# Reaching a set volume per atom in GaInAsP (P3m1) by varying the share of Ga replaced by Al

The question is which share of Ga replaced by Al gives GaInAsP (P3m1) a volume per atom of 25.06 Å³, to within 0.02 Å³. I answered it with PBE calculations in VASP 6.6.1. Runs are only available at 0, 33.3, 66.7 and 100 %.

Starting at 33.3 %: 25.02 Å³. That falls short, and the direction isn't clear from one run. At 0 % I get 25.12 Å³. 0 % and 33.3 % sit next to each other and their results straddle 25.06 Å³, but both fall outside the tolerance. The nearer one is 33.3 %, at 25.02 Å³. A linear estimate between them gives roughly 20 %.